We want to find the biaxial strain in the (0001) plane at which Zn2TeSe (R3m) has a mean nearest-neighbour distance of 2.499 Å, to within 0.002 Å, using PBEsol calculations in Quantum ESPRESSO 7.5. Calculations are available only at the following settings: -2.4, -1.2, 0, +1.2 and +2.4 %.

A first calculation at +1.2 % yields 2.508 Å. The value so far is too high. Since stretching a crystal usually moves its atoms apart, the next setting to try is -1.2 %, which gives 2.491 Å. A linear estimate from the last two points puts the target near -0.1 %, so we run at 0 %, the closest setting, and obtain 2.499 Å. The result lies within the tolerance of the target value, so no further runs are needed.